For Si3GeO8 (P2/m), which share of Si replaced by Sn gives a Young's modulus of 328.34 GPa, to within 10.00 GPa? Calculations with SevenNet-l3i5+D3(BJ), run in SevenNet, will tell us. Calculations are possible at 0, 33.3, 66.7 and 100 %, but not at any setting in between.

At 0 %, the first calculation gives 429.18 GPa. At the extreme setting the value is too high. With no setting further out to try, the search has to continue on the opposite side, and 33.3 % is the next candidate. Its result is 355.73 GPa. The direction was right but the step too short, so we continue to 66.7 %, which gives 286.53 GPa. Between 33.3 % and 66.7 % the result passes through 328.34 GPa, but neither setting gives a value within the tolerance. The nearer one is 33.3 %, with 355.73 GPa. On a straight line between the two results, the target would sit at approximately 47 %.